### Selecting among crystals that contain sulfur by effective hole mass

Which of 13 crystals that contain sulfur has an effective hole mass of 0.621 mₑ, within 0.020 mₑ? We answer this by calculating the effective hole mass of one candidate after another with SCAN in VASP 6.6.1. All structures used here were relaxed beforehand with r2SCAN.

For each candidate, the minimum direct gap from earlier calculations is given below.

```
candidate,structure,minimum direct gap (eV)
In2HgS4,I-4,1.5
Zn5HgSe2S4,Cm,1.3
Zn2Cd3HgS6,Cm,1.3
Zn2HgS3,P3m1,0.6
Zn7Te5SeS,Cm,1.3
Al4CdAs4S,R3m,2.0
LiInS2,I-42d,2.7
Cd3SeS2,Cm,1.2
NaCuH2S2,Pm,1.9
Mg2SeS,Cm,3.6
ZnHgS2,Cm,0.8
Cd2PbS3,P-3m1,1.7
CdPbTeS,R3m,1.1
```

Among crystals that contain sulfur, a larger minimum direct gap mostly goes with a larger effective hole mass, according to earlier results. The search uses this trend.

The first candidate is ZnHgS2, with a calculated effective hole mass of 0.290 mₑ.

The value is too low. We therefore turn to LiInS2, whose minimum direct gap is larger at 2.7 eV, and obtain 0.613 mₑ.

It is the crystal that was looked for, and the search ends here.